Tuning the pressure to reach a chosen lattice parameter a for OsB2 (Pmmn)

For OsB2 (Pmmn), the question was which pressure would bring the lattice parameter a to 2.859 Å, within 0.002 Å. Runs with r2SCAN in GPAW were made to settle it. Runs could be carried out only at 0, 4, 8 and 12 GPa, so the search was restricted to these settings.

The first run, at 0 GPa, gave 2.872 Å. The result so far was too high. Since pressure usually shortens the lattice parameters, the next run used 4 GPa, which gave 2.858 Å.

The run at 4 GPa gave 2.858 Å, which was within the tolerance, so the search ended there. By interpolation, the setting for exactly 2.859 Å was about 3.71 GPa.